We seek, among 8 crystals that contain silver, a crystal whose minimum direct gap is 1.97 eV to within 0.05 eV. Each candidate is calculated in turn using PBEsol in GPAW. Before the calculations, each structure was relaxed using r2SCAN.

For all candidates, the mean atomic mass is available beforehand:

```
candidate	structure	mean atomic mass (u)
AgReO4	I4_1/a	59.7
BeAg2SnS4	I-4	59.0
ZnAg2SiS4	Pmn2_1	54.7
YAgO2	R-3m	57.2
AgGaS2	P-4m2	60.4
AgI	zinc blende	117.4
LiTa2AgS6	R3	66.9
LiTa2AgO6	R3	57.3
```

In earlier results for crystals that contain silver, crystals with a higher mean atomic mass mostly have a smaller minimum direct gap. This rule, which applies to crystals that contain silver, directs the search.

Start with LiTa2AgO6. The result is 2.24 eV. The value exceeds the target, so the choice moves to a higher mean atomic mass. LiTa2AgS6 (66.9 u) gives 1.02 eV. A straight line through the last two results puts the target at a mean atomic mass of about 59.4 u. Of the remaining candidates, AgReO4 comes nearest (59.7 u). It gives 1.98 eV. AgReO4 meets the target with 1.98 eV. The search took three runs.